**Setting the strain normal to the plane of Ti5C2N3 (I4/mmm) by adjusting the biaxial strain in the (110) plane**

I search for the biaxial strain in the (110) plane at which the strain normal to the plane of Ti5C2N3 (I4/mmm) comes to -0.49 %, accepting a deviation of 0.05 %. Each run is a PBE calculation in CP2K 2026.2. Runs are only possible at -1, -0.5, +0.5 and +1 %.

The first run, at -0.5 %, gives 0.23 %.

+1 % is the next setting I try, because the value is too high and a crystal that is stretched in a plane usually gets thinner across it. It yields -0.46 %. This satisfies the tolerance, so no further run is needed.